**Minimum direct gap across crystals that contain silicon and choice of a crystal with the wanted value**

Using ABINIT with G0W0@LDA, the minimum direct gap was computed candidate by candidate to find which of 8 crystals that contain silicon comes to 2.88 eV within 0.20 eV. Before these calculations, the structures had been relaxed with PBEsol.

Already available for all candidates is the mean atomic mass, as listed here.

```
candidate     structure  mean atomic mass (u)
Si3Ge              P3m1                  39.2
HfSiO4            F-43m                  45.1
Si2PbC3            P3m1                  49.9
CaGaSiH            P3m1                  34.7
SiC            wurtzite                  20.0
SiO2           P4_2/mnm                  20.0
Mg2Si      antifluorite                  25.6
SiGe               P3m1                  50.4
```

In earlier results for crystals that contain silicon, a higher mean atomic mass usually came with a smaller minimum direct gap. Candidates were selected with this in mind.

Calculation starts with SiO2, which gives 8.04 eV. As the value is above the target, HfSiO4 is chosen next for its higher mean atomic mass of 45.1 u, and it gives 7.36 eV. Too high. A crystal with a higher mean atomic mass is chosen, SiGe (50.4 u), and gives 1.26 eV. The linear estimate based on the last two results is a mean atomic mass of about 49.0 u. Of the candidates not yet calculated, Si2PbC3 (49.9 u) lies nearest and yields 1.84 eV. At the end of the search, no candidate matched. The results so far, combined with the rule that guided the selection, narrow the expected mean atomic mass to values between 45.1 u and 49.9 u. No candidate left untried falls within these bounds. The closest result, 1.84 eV, was obtained for Si2PbC3 over four runs in total.